# Crystals of three elements and their effective electron masses: finding the one we needed

The question was which of 10 crystals of three elements had an effective electron mass of 1.24 mₑ, within 0.05 mₑ. We calculated the effective electron mass one candidate at a time, with PBEsol in SIESTA. The table below gave the minimum direct gap for every candidate, taken from earlier calculations.

| candidate | structure | minimum direct gap (eV) |
|---|---|---|
| CaAg2S2 | P-3m1 | 0.921 |
| ZrHfO4 | P4/nbm | 3.816 |
| Al2GaAs3 | Imm2 | 1.395 |
| KYTe2 | R-3m | 2.086 |
| AlIn2N3 | Cm | 0.673 |
| TiZnF6 | R-3 | 4.462 |
| Zr3Si3N8 | Pm | 1.859 |
| Ba3Y2O6 | I4/mmm | 2.597 |
| CaLiBr3 | cubic perovskite | 3.391 |
| GaC2N | P222_1 | 0.610 |

We relied on a trend from earlier results for crystals of three elements: a larger minimum direct gap mostly came with a larger effective electron mass.

First up was Zr3Si3N8. Its effective electron mass was 0.82 mₑ.

Since the result was below the target, we moved to a larger minimum direct gap and took Ba3Y2O6 (2.597 eV), which gave 1.26 mₑ.

So this crystal was the one, and the search ended.